### Selecting among films that contain scandium by band gap

Which of 13 films that contain scandium has a band gap of 3.315 eV, within 0.100 eV? The band gap is determined for one candidate at a time with Quantum ESPRESSO 7.5 using PBEsol.

The table below lists the mean nearest-neighbour distance of each candidate, taken from earlier calculations.

```json
[
  {"candidate": "ScBi(001)", "crystal structure": "rock salt", "film": "15.0 Å", "mean nearest-neighbour distance (Å)": 2.93},
  {"candidate": "LaYSc2O6(010)", "crystal structure": "Cm", "film": "6.9 Å", "mean nearest-neighbour distance (Å)": 2.04},
  {"candidate": "Y2Sc2InN5(110)", "crystal structure": "I4mm", "film": "7.0 Å", "mean nearest-neighbour distance (Å)": 2.23},
  {"candidate": "ScAlO3(11-20)", "crystal structure": "R3c", "film": "5.1 Å", "mean nearest-neighbour distance (Å)": 1.88},
  {"candidate": "Sc3AlInN5(010)", "crystal structure": "Cm", "film": "8.9 Å", "mean nearest-neighbour distance (Å)": 2.13},
  {"candidate": "MgSc5Al3(10-10)", "crystal structure": "–", "film": "13 Å, Mg at the surface", "mean nearest-neighbour distance (Å)": 2.85},
  {"candidate": "MgScPt2(111)", "crystal structure": "–", "film": "8 Å, Pt at the surface", "mean nearest-neighbour distance (Å)": 2.73},
  {"candidate": "YScO3(010)", "crystal structure": "P2_1/m", "film": "5.6 Å", "mean nearest-neighbour distance (Å)": 2.05},
  {"candidate": "Sc2SnO5(001)", "crystal structure": "–", "film": "10 Å, O at the surface", "mean nearest-neighbour distance (Å)": 1.99},
  {"candidate": "ScAuO2(10-10)", "crystal structure": "P6_3/mmc", "film": "11.2 Å", "mean nearest-neighbour distance (Å)": 2.03},
  {"candidate": "YSc3In2(10-10)", "crystal structure": "–", "film": "9 Å, Y at the surface", "mean nearest-neighbour distance (Å)": 2.96},
  {"candidate": "Y2ScInN4(11-20)", "crystal structure": "R3m", "film": "6.7 Å", "mean nearest-neighbour distance (Å)": 2.16},
  {"candidate": "ScAlGaN3(010)", "crystal structure": "Imm2", "film": "4.3 Å", "mean nearest-neighbour distance (Å)": 2.07}
]
```

Since earlier results for films that contain scandium show that those with a larger mean nearest-neighbour distance mostly have a smaller band gap, the mean nearest-neighbour distance of each candidate offered a guide to where its band gap would lie. The search starts with YScO3(010), for which the calculation gives 3.075 eV. The value lies below the target, which points to a candidate whose mean nearest-neighbour distance is smaller. For Sc2SnO5(001), with 1.99 Å, the result is 3.344 eV. This crystal is therefore the one that was sought, and the search ended there.